Finding the share of Sb replaced by As that gives GaAlSb2 (Cm) a target lattice parameter b

For GaAlSb2 (Cm), the share of Sb replaced by As is sought at which the lattice parameter b comes to 4.40 Å (within 0.02 Å). Calculations with PBE in the unnamed plane-wave code were used for this. Runs can only be performed at the following settings: 0, 25, 50, 75 and 100 %.

Starting at 25 %, the result is 4.31 Å. Too low a value is obtained. To find the direction, a further run was made at 75 %, with a result of 4.14 Å. Since the last step went the wrong way, 0 % was used next and gives 4.40 Å. The target of 4.40 Å is thus met within tolerance, and the search stops here.